This search looked for a crystal among 11 crystals of space group R-3m with a minimum direct gap of 0.51 eV, within 0.09 eV. The minimum direct gap was computed one candidate at a time, with optB88-vdW in CP2K 2026.2. Earlier calculations had given the formation energy for each candidate, as shown in the following table.

| candidate | formation energy (eV/atom) |
|---|---|
| RbBiS2 | −0.99 |
| As2Te2Se | −0.09 |
| CsYS2 | −2.15 |
| SiSn | 0.26 |
| Bi2Te2Se | −0.34 |
| RbLaS2 | −2.15 |
| LuGaN2 | −1.06 |
| CsLaTe2 | −1.59 |
| B6Sb | 0.04 |
| KLaTe2 | −1.58 |
| Sc2Te2Se | −1.50 |

The choice was guided by earlier results for crystals of space group R-3m, in which a higher formation energy was mostly found together with a smaller minimum direct gap.

1. First, CsYS2 was calculated, giving a minimum direct gap of 2.80 eV.
2. This was too high, so a crystal with a higher formation energy was chosen next: As2Te2Se, whose formation energy was −0.09 eV/atom. It gave 0.46 eV.

Since this was close enough to 0.51 eV, this crystal was the one looked for and the search ended after two runs.